## The biaxial strain in the (001) plane required for a target band gap of Ba2SrTi3O9 (Cm)

At which biaxial strain in the (001) plane does the band gap of Ba2SrTi3O9 (Cm) reach 2.42 eV, within 0.01 eV? r2SCAN calculations in VASP answer this. Calculations are available only at the following settings: -1, -0.5, 0, +0.5 and +1 %.

A first run is made at 0 %. It gives 2.56 eV. Since the value is too high and its trend unknown, a second run is made at -0.5 %. It yields 2.49 eV. A straight line through the two latest runs gives about -1.00 %. Rounded to the nearest setting, -1 %, the run yields 2.42 eV. With this value inside the tolerance, the search is complete after three runs.